### Searching among crystals that contain hafnium for a given maximum zone-centre phonon frequency without LO shift

The search concerns 11 crystals that contain hafnium, and the goal is a maximum zone-centre phonon frequency without LO shift of 304 cm⁻¹, within 30 cm⁻¹. With MACE-MPA-0 in MACE 0.3.16, the candidates are calculated one at a time. For every candidate the mean nearest-neighbour distance is already known from earlier calculations. The table below collects these values.

| candidate | structure | mean nearest-neighbour distance (Å) |
|---|---|---|
| Li4Hf2SiGeO10 | P-4m2 | 1.85 |
| HfVSn2S8 | C2/m | 2.48 |
| Hf4Al3C6 | P6_3/mmc | 2.16 |
| Zr2HfSnO8 | P-4m2 | 2.07 |
| HfOs | CsCl type | 2.82 |
| Sr2HfPbO6 | Pmm2 | 2.18 |
| KYHf2O6 | Amm2 | 2.15 |
| Zr4Hf3Sn | Pmm2 | 3.12 |
| HfMoCN | R3m | 2.21 |
| KScHf2O6 | C2/m | 2.07 |
| HfTiSi2Ge2 | C2 | 2.65 |

Among crystals that contain hafnium, a larger mean nearest-neighbour distance has mostly gone together with a lower maximum zone-centre phonon frequency without LO shift in earlier results, and the search makes use of this. Calculated first, Sr2HfPbO6 has a maximum zone-centre phonon frequency without LO shift of 695 cm⁻¹. Since the value exceeds the target, the search moves to HfOs, whose mean nearest-neighbour distance of 2.82 Å is larger. Its result is 138 cm⁻¹. Fitting a straight line to the last two results gives about 2.63 Å as the mean nearest-neighbour distance for the target. With 2.65 Å, HfTiSi2Ge2 is the nearest candidate left, and it comes out at 303 cm⁻¹. This crystal is the one sought, and the search ends after three runs.